### Which of the crystals of space group Pnma reaches a given density

Which of 13 crystals of space group Pnma has a density of 5.529 g/cm³, within 0.300 g/cm³? We calculate the density with PET-MAD-S 1.6 in UPET 0.3.1, one candidate after another. Each candidate comes with a known mean atomic mass, collected in the table below.

```
candidate  mean atomic mass (u)
CuBiS2                     84.2
WSbO5                      55.1
Ba2CdS3                    80.5
AgSbS                      87.2
NaTaO3                     50.4
MoGe2                      80.4
Ca2In                      65.0
CuAsS2                     50.6
PdSn                      112.6
TaS                       106.5
HfIn                      146.7
PtGe                      133.9
CuSbS2                     62.4
```

The choice follows a trend from earlier results for crystals of space group Pnma: where the mean atomic mass is higher, the density is mostly higher as well. The search starts at PtGe, whose density is 13.522 g/cm³. Since the result is too high, the next candidate has a lower mean atomic mass. We choose WSbO5 (55.1 u) and obtain 5.519 g/cm³. This crystal meets the target of 5.529 g/cm³, and the search stops.